### Screening crystals that contain oxygen for a specified band gap

We look among 9 crystals that contain oxygen for one whose band gap equals 5.907 eV to within 0.200 eV. Each candidate in turn receives a BLYP+D3(BJ) calculation in SIESTA 5.4.2. For each candidate, the mean nearest-neighbour distance is already known from previous calculations. The table collects these values.

<table>
<tr><th>candidate</th><th>mean nearest-neighbour distance (Å)</th></tr>
<tr><td>SrSnO3 (cubic perovskite)</td><td>2.233</td></tr>
<tr><td>CdO (wurtzite)</td><td>2.219</td></tr>
<tr><td>MgGeO3 (R-3)</td><td>1.925</td></tr>
<tr><td>ZnO (wurtzite)</td><td>1.988</td></tr>
<tr><td>Mg2SiGeO6 (R3)</td><td>1.867</td></tr>
<tr><td>SiO2 (I4_1/amd)</td><td>1.778</td></tr>
<tr><td>SiO2 (C2)</td><td>1.640</td></tr>
<tr><td>ZnSiO3 (R3c)</td><td>1.837</td></tr>
<tr><td>LiO (P6_3/mmc)</td><td>1.806</td></tr>
</table>

The choice of the next candidate follows a trend seen in earlier results for crystals that contain oxygen: a larger mean nearest-neighbour distance mostly comes with a smaller band gap. For ZnSiO3, our first candidate, the calculation yields 3.773 eV. We are below the target and move to SiO2 (C2), whose mean nearest-neighbour distance of 1.640 Å is smaller. This gives 6.053 eV. The crystal therefore satisfies the condition, and the search stops here.